# Locating a wanted minimum direct gap among crystals that contain selenium

The question addressed here is which of 11 crystals that contain selenium has a minimum direct gap of 3.202 eV, within 0.070 eV. The minimum direct gap is calculated with r2SCAN in GPAW for one candidate at a time.

As a starting point, the table below collects the formation energy of each candidate, as obtained in earlier calculations.

| candidate | structure | formation energy (eV/atom) |
|---|---|---|
| PtSnSeS3 | Ima2 | -0.484 |
| CdSnTeSe | Ima2 | -0.338 |
| MgZn3Se4 | P-4m2 | -0.997 |
| CdPbSe2 | P6_3mc | -0.628 |
| Hg6TeSe3S2 | P2 | -0.215 |
| Mg2ZnSe2S | Cmc2_1 | -1.313 |
| CsKMgSe2 | P-4m2 | -1.026 |
| GeSnSe2 | Cmc2_1 | -0.270 |
| Cs3AuSe | P6_3/mmc | -0.722 |
| In4TeSe2S | Fmm2 | -0.510 |
| SnPb2Te2Se | Imm2 | -0.459 |

The choice of candidates is guided by earlier results for crystals that contain selenium, in which the minimum direct gap is mostly smaller where the formation energy is higher.

The first crystal calculated is GeSnSe2, which gives 0.474 eV.

This falls short of the target, and the search therefore turns to a crystal with a lower formation energy, namely Mg2ZnSe2S (-1.313 eV/atom). Its result is 3.156 eV.

This crystal thus meets the target of 3.202 eV, which concludes the search.